**Finding the strain along [1-100] under uniaxial stress that gives SiC (R3m) a chosen band gap**

Using PBEsol in VASP 6.6.1, we look for the strain along [1-100] under uniaxial stress that brings the band gap of SiC (R3m) to 1.79 eV, within 0.02 eV. The set of possible runs is fixed: -2.4, -1.6, -0.8 and 0 %.

The first run, at -1.6 %, gives 1.67 eV. That is too low, and a single run does not show which way to go, so a second run is made at 0 %. It gives 1.90 eV. A straight line through the last two runs reaches the target at about -0.77 %. The nearest available setting is -0.8 %, which gives 1.79 eV. That is within the tolerance, and the search is complete.